At what strain along [110] under uniaxial stress does the density of LiZnAs (half-Heusler) reach 4.81 g/cm³, within 0.01 g/cm³? Calculations with SCAN+rVV10 in VASP 6.6.1 are used to answer this. Runs can be performed only at -2, -1, 0, +1 and +2 %.

At −1 %, the starting point, the result is 4.86 g/cm³. The value so far is too high. Since stretching a crystal usually lowers its density, the next setting is +1 %, which gives 4.81 g/cm³. The result meets the target within the tolerance, and the search stops here, after two runs.